To see at which pressure Cs2CuBiCl6 (Fm-3m) attains a mean nearest-neighbour distance of 2.681 Å, within 0.007 Å, we run a sequence of calculations with PBEsol in the unnamed code. We should keep in mind that runs can only be made at the following settings: 0, 2, 4 and 8 GPa.

Starting at 0 GPa, we find 2.730 Å. The value so far is too high. Since pressure usually brings the atoms closer together, the next setting should lie on the side this indicates, and so we take 4 GPa, which gives 2.640 Å. A linear estimate from the last two runs puts the target at roughly 2.2 GPa. The nearest setting is 2 GPa, which gives 2.680 Å. That lies within the tolerance of the target, so the search ends here.